### The uniaxial strain along x at which Mg (hcp) reaches the wanted volume per atom

In this part we want to find the uniaxial strain along x at which the volume per atom of Mg (hcp) reaches 22.25 Å³, within 0.05 Å³. To answer this we ran calculations with PBE in the unnamed plane-wave code. Our choice was restricted to the settings we could actually run, which were -3, -2.5, -2, -1.5, -1, 0, +0.5, +1, +1.5, +2, +2.5 and +3 %.

The run at 0 % comes out at 22.97 Å³. Our current value is too high. From physics we expect that stretching a crystal usually gives it more volume. Following that, we chose -3 %, and it gave 22.28 Å³. That lies within the tolerance of the target, so no more runs are needed.